The goal is a lattice parameter a of 4.1878 Å, within 0.0500 Å. We test 11 crystals of space group I4/mmm that contain nitrogen one by one, using r2SCAN in GPAW. For each candidate, the known mean atomic mass is given below.

```
candidate  mean atomic mass (u)
Ta2Nb2CN3                 75.22
Sr2ZnN2                   53.73
Sr2HgN2                   80.77
Li2GeN2                   22.90
Sr2CaN2                   48.67
Hf4CN3                    96.00
Li2SiN2                   14.00
Ba2CaN2                   68.55
Zr2TaN3                   67.57
TaNb2N3                   68.13
ZrTi2CN2                  37.83
```

Earlier results for crystals of space group I4/mmm that contain nitrogen show that a higher mean atomic mass mostly goes with a larger lattice parameter a. This guides the choice. A first calculation, for Zr2TaN3, gives 3.1954 Å. Since the value is too low, we try Sr2HgN2. Its mean atomic mass of 80.77 u is higher. The result is 3.8659 Å. A straight line gives about 87.11 u for the mean atomic mass. Among the remaining crystals, Hf4CN3 (96.00 u) is nearest. The result is 4.5542 Å. The search found no matching crystal. Judging by the results and the guiding rule, the wanted mean atomic mass lies between 80.77 u and 96.00 u. The untried candidates all fall outside these limits. Of the computed crystals, Sr2HgN2 came nearest, at 3.8659 Å.